**Screening crystals that contain sulfur by Debye temperature**

The question is which of 14 crystals that contain sulfur comes within 5.00 K of a Debye temperature of 186.63 K. Calculations with PET-OMat-S in UPET 0.3.1 check one candidate at a time.

The volume per atom of each candidate is known from earlier calculations and appears below.

```
candidate     structure  volume per atom (Å³)
Sn8Te4SeS3         R-3m                29.090
Zn3SiGe2C3S3       P31m                15.129
MgCd2Se2S        Cmc2_1                27.502
BaS           rock salt                33.664
Pb3Se2S            C2/m                29.020
Hg5TeSeS3           R3m                29.604
CdPb2S3            Immm                25.012
Cu3AsSeS3           R3m                19.492
Mg8Te3Se4S         P3m1                29.088
Zn2Cd2Se3S         Fmm2                25.683
Pb4Te2SeS          P2/m                31.877
TiPdTe2S2          P2/m                23.119
Sr2CdMoS6          I4/m                22.870
MgSn3S4           Pm-3m                23.571
```

In crystals that contain sulfur, a larger volume per atom usually comes with a lower Debye temperature, according to earlier results. The search relies on this.

The candidate MgSn3S4 goes first and gives 293.33 K.

The result exceeds the target. We move to a larger volume per atom and pick Hg5TeSeS3 (29.604 Å³), which gives 147.55 K.

By a straight line through the last two results, the target lies near a volume per atom of 27.987 Å³. Closest among those left is MgCd2Se2S with 27.502 Å³, and it gives 210.93 K.

The last two results, joined by a straight line, call for a volume per atom near 28.308 Å³. Among the candidates left, Pb3Se2S at 29.020 Å³ comes nearest and gives 189.43 K.

The result matches the target of 186.63 K within the tolerance. This is the crystal the search looks for.